## Crystals of space group P3m1: selection of a crystal with a given longitudinal speed of sound

Among 14 crystals of space group P3m1, a crystal with a longitudinal speed of sound of 5.2 km/s ± 0.1 km/s is sought. Candidates are calculated one after another using SIESTA at the PBEsol+D3 level.

The candidates and their previously known mean atomic masses are as follows.

| candidate | mean atomic mass (u) |
|---|---|
| ZnCdSe2 | 83.93 |
| AlInSbP | 73.63 |
| Al2SbAs | 62.66 |
| Al3SbAsP | 51.43 |
| CdHgSeS | 106.01 |
| MgGeN2 | 31.24 |
| MgZnSe2 | 61.91 |
| Zn3Te2Se | 88.39 |
| Cd4TeS3 | 84.18 |
| Zn4TeS3 | 60.66 |
| MgCd3Se2S2 | 72.95 |
| AlInBiP | 95.44 |
| ZnCdTe2 | 108.25 |
| Mg4TeS3 | 40.12 |

The choice of candidates is guided by earlier results for crystals of space group P3m1, in which a higher mean atomic mass mostly goes with a lower longitudinal speed of sound. A first calculation for AlInBiP gave a longitudinal speed of sound of 3.9 km/s. Being below the target, the result points to a lower mean atomic mass. For Al2SbAs (mean atomic mass 62.66 u), the calculation gave 5.2 km/s. The target of 5.2 km/s is thereby met within the tolerance, and this crystal is identified as the one sought.